The question is which of 10 crystals of two elements has a band gap of 1.9 eV, within 0.3 eV. The band gap is calculated one candidate at a time with PBEsol+D3(BJ) in SIESTA.

For each candidate, the mean nearest-neighbour distance is already available from earlier calculations. These values are collected in the following table.

```
candidate	structure	mean nearest-neighbour distance (Å)
HgTe	wurtzite	2.798
SrF2	fluorite	2.470
CdTe	zinc blende	2.784
HgF2	fluorite	2.362
H4C5	P2_1/c	1.153
KF	rock salt	2.613
Li2O	rutile	1.863
PbSe	zinc blende	2.940
CdF2	P3_121	2.240
InAs	wurtzite	2.626
```

The choice of candidates follows a trend seen in earlier results for crystals of two elements. In these, a larger mean nearest-neighbour distance usually comes with a smaller band gap.

First, HgF2 is calculated. The result is 1.1 eV.

The value is below the target. The next candidate needs a smaller mean nearest-neighbour distance. CdF2 has 2.240 Å and gives 2.0 eV.

This crystal meets the requirement. The search ends after two runs.